Finding the biaxial strain in the (0001) plane that gives SiGe3Sn2 (P3m1) a target mean nearest-neighbour distance

Calculations with r2SCAN in VASP 6.6.1 are used to find the biaxial strain in the (0001) plane at which SiGe3Sn2 (P3m1) has a mean nearest-neighbour distance of 2.520 Å, within 0.002 Å. Calculations can be performed at -1.5, -0.75, 0, +0.75 and +1.5 % only.

Starting at 0 %, the run returns 2.540 Å. The current value is too high. Since stretching a crystal usually moves its atoms apart, the next run uses -0.75 %, which gives 2.530 Å.

Drawing a straight line through the last two results puts the target near -1.50 %. The next run uses -1.5 % and gives 2.521 Å. At -1.5 % the value is 2.521 Å, which meets the target. The search ends after three runs.